## Finding a crystal with a wanted Young's modulus among crystals that contain oxygen

Which of 16 crystals that contain oxygen has a Young's modulus of 125.9 GPa, within 9.0 GPa? The Young's modulus is calculated with PBEsol in VASP, one candidate at a time. From earlier calculations, the formation energy of every candidate is already known.

```
candidate                  formation energy (eV/atom)
ScAl3O6 (R3)                                  −3.2275
Li2PbO3 (Cmc2_1)                              −1.4641
MoPbO4 (I4_1/a)                               −1.8866
Zn2GeSnO6 (C2/m)                              −1.6220
BaPbO2 (R-3m)                                 −1.4838
Mg2ZnCdO4 (R-3m)                              −1.9946
NaCo2AgO4 (C2/m)                              −1.0240
BaSrHfSnO6 (P4_2/mmc)                         −2.9085
CsRbO2 (Imm2)                                 −1.1042
MgCO3 (R-3c)                                  −2.1442
ZnAl4CdO8 (F-43m)                             −2.6225
TiCd2SnO6 (R3)                                −1.9169
SrMoO3 (cubic perovskite)                     −2.5366
Li2SeO4 (Cmcm)                                −1.4756
Sr2TiSnO6 (Fm-3m)                             −2.7980
CdAgHCO3 (P-6m2)                              −0.7361
```

For crystals that contain oxygen, earlier results show that the Young's modulus is mostly lower when the formation energy is higher, so the next candidate is chosen with that in mind.

The first calculation, for ScAl3O6, gives 304.3 GPa.

That lies above the target. Choosing a higher formation energy leads to MoPbO4, at −1.8866 eV/atom, which gives 71.1 GPa.

By a straight line through the last two results, the target lies at a formation energy of roughly −2.2017 eV/atom. Next is MgCO3 (−2.1442 eV/atom), with a result of 168.7 GPa.

A linear estimate puts the target near a formation energy of −2.0312 eV/atom, so Mg2ZnCdO4, the nearest remaining at −1.9946 eV/atom, comes next. The result is 197.8 GPa.

Against expectation, the value for Mg2ZnCdO4 moves off target. Other factors besides formation energy play a part, and the search goes on. Since the value is too high, TiCd2SnO6 follows, with its higher formation energy of −1.9169 eV/atom. The result is 128.0 GPa.

It is therefore the crystal that was sought, and no further candidates need checking.